# Setting the maximum zone-centre phonon frequency without LO shift of AlBPN (P3m1) by biaxial strain in the (0001) plane

Objective: find the biaxial strain in the (0001) plane at which the maximum zone-centre phonon frequency without LO shift of AlBPN (P3m1) reaches 820.0 cm⁻¹, within 1.0 cm⁻¹. Method: PBE calculations in GPAW. Only the settings -2, -1, 0, +1 and +2 % can be run.

Run 1 at 0 %: 830.2 cm⁻¹. Since the result exceeds the target and a single point gives no direction, a probe at +2 % follows. It returns 819.4 cm⁻¹. This satisfies the tolerance, so no further runs are needed. Total: two runs. By interpolation between the runs, exactly 820.0 cm⁻¹ corresponds to about +1.89 %.